The question is which of 10 crystals that contain titanium has a Young's modulus of 207 GPa, within 6 GPa. The Young's modulus is calculated for one candidate at a time with PET-MAD-S 1.6 in UPET.

The table below lists the mean nearest-neighbour distance of each candidate, as obtained in earlier calculations.

| candidate | mean nearest-neighbour distance (Å) |
|---|---|
| ZrTiSn2 (Pmn2_1) | 2.82 |
| ZrTi2TaSi8 (Amm2) | 2.51 |
| HfTiSi2Ge2 (F222) | 2.63 |
| Ti3Mo5N8 (Pmm2) | 2.13 |
| HfTiCu2Ge2 (Cmcm) | 2.56 |
| ZrTi2Ta2N5 (R3m) | 2.16 |
| Zr2HfTiSi4 (P2_1) | 2.54 |
| TiTaAlRh (P4mm) | 2.74 |
| TiVW2C2 (Pm) | 2.08 |
| TiSi2C3 (P6_3mc) | 1.90 |

Earlier results show a trend for crystals that contain titanium: those with a larger mean nearest-neighbour distance mostly have a lower Young's modulus. Candidates are chosen with this in mind. The first crystal taken up is TiSi2C3, and its Young's modulus is found to be 301 GPa. Since the value exceeds the target, the next candidate should have a larger mean nearest-neighbour distance. The calculation for ZrTi2Ta2N5, whose mean nearest-neighbour distance is 2.16 Å, gives 309 GPa. The value for ZrTi2Ta2N5 lies further from the target than before, although the rule of thumb suggested otherwise. Factors other than the mean nearest-neighbour distance therefore play a role. The search is continued. Since the value exceeds the target, the next candidate should have a larger mean nearest-neighbour distance. The calculation for Zr2HfTiSi4, whose mean nearest-neighbour distance is 2.54 Å, gives 222 GPa. The straight line defined by the two most recent results reaches the target at a mean nearest-neighbour distance near 2.61 Å. Accordingly, HfTiSi2Ge2 is calculated next, its mean nearest-neighbour distance of 2.63 Å being the closest among those left. The result is 204 GPa. This crystal is therefore the one sought, and the search ends here.